Among 12 crystals that contain yttrium, an effective hole mass of 1.5 mₑ, within 0.1 mₑ, is sought. Each candidate is calculated in turn with LDA in SIESTA. The crystal structures had been relaxed with PBEsol before these calculations.

The band gap of each candidate, known from earlier calculations, is listed below.

```
candidate	structure	band gap (eV)
Y2Se3	P-3m1	1.01
Y2TaNbO8	P1	2.63
YScSi3N4O3	Cmm2	2.39
Y3ScSi6N8O6	Cm	2.51
YSc2Ga3N6	Cm	0.83
Ba2YInSe5	Cmc2_1	1.01
YSc3GaN5	Cm	0.35
YTaO4	P-4m2	2.20
YSc4InN6	Pm	0.41
YAlGa2N4	Pm	1.34
YTaO4	P2_1	2.98
Y2Al4GaInN8	C2/m	0.72
```

For crystals that contain yttrium, earlier results link a larger band gap to a larger effective hole mass in most cases. The choice follows this rule.

The first candidate is Y2Se3, with an effective hole mass of 0.3 mₑ. The value lies below the target, so YTaO4 (P2_1) is chosen for its larger band gap, 2.98 eV. It yields 1.8 mₑ. The last two results, joined by a straight line, suggest a band gap of about 2.59 eV. The nearest candidate still available is Y2TaNbO8 at 2.63 eV. It gives 1.8 mₑ. Too high. Next is a crystal with a smaller band gap: YTaO4 (P-4m2), at 2.20 eV. It gives 1.3 mₑ. Following a linear estimate, the target should lie at a band gap of about 2.37 eV. No remaining crystal is closer to this than YScSi3N4O3, at 2.39 eV. Its result is 1.4 mₑ. YScSi3N4O3 gives 1.4 mₑ, which meets the target. The search took five runs.